The task is to find, among 8 point defects in crystals that contain nitrogen, one whose change in volume per atom is 2.712 % to within 0.100 %. Each candidate is calculated in turn with PBE in the unnamed plane-wave code.

Before starting, it helps to look at what is already known. The distance to the site's neighbours of each candidate has been calculated before and is given below.

```json
[
  {"candidate": "Ti3WCN", "crystal structure": "Imm2", "defect": "12.5% Mo", "mean distance to neighbours (Å)": 2.0706},
  {"candidate": "SiGe3Sn2N8", "crystal structure": "R-3m", "defect": "Bi-doped, cell of 28 atoms", "mean distance to neighbours (Å)": 2.1761},
  {"candidate": "Hf3TiN4", "crystal structure": "C2/m", "defect": "V-doped, +1.5% biaxial strain in the (010) plane, cell of 32 atoms", "mean distance to neighbours (Å)": 2.2380},
  {"candidate": "Mn3SnN", "crystal structure": "R-3m", "defect": "C-doped, cell of 30 atoms", "mean distance to neighbours (Å)": 1.9969},
  {"candidate": "Sc3InN4", "crystal structure": "C2/m", "defect": "Sn-doped, cell of 32 atoms", "mean distance to neighbours (Å)": 2.2564},
  {"candidate": "AlGa2PN2", "crystal structure": "P3m1", "defect": "6.25% Ge", "mean distance to neighbours (Å)": 2.0057},
  {"candidate": "Hf3Ti2N5", "crystal structure": "C2/m", "defect": "P-doped, cell of 30 atoms", "mean distance to neighbours (Å)": 2.4001},
  {"candidate": "AlGaPN", "crystal structure": "Pmm2", "defect": "Cd-doped, cell of 32 atoms", "mean distance to neighbours (Å)": 2.3984}
]
```

We can use what is known about point defects in crystals that contain nitrogen. In earlier results, those with a larger distance to the site's neighbours mostly had a larger change in volume per atom, and we choose the next candidate accordingly.

We start with Ti3WCN with 12.5% Mo. Its change in volume per atom is 0.015 %. Since we are below the target, we move to a larger distance to the site's neighbours. The candidate is Cd-doped AlGaPN (2.3984 Å), and it gives 1.375 %. To bring the result up, we pick a crystal with a larger distance to the site's neighbours, namely P-doped Hf3Ti2N5 at 2.4001 Å. The calculation gives 3.733 %. After three runs, the search ends without a match. The results so far, together with the rule that guided the search, place the wanted crystal at a distance to the site's neighbours between 2.3984 Å and 2.4001 Å, but none of the untried candidates falls in that range. The closest result was that of P-doped Hf3Ti2N5, at 3.733 %.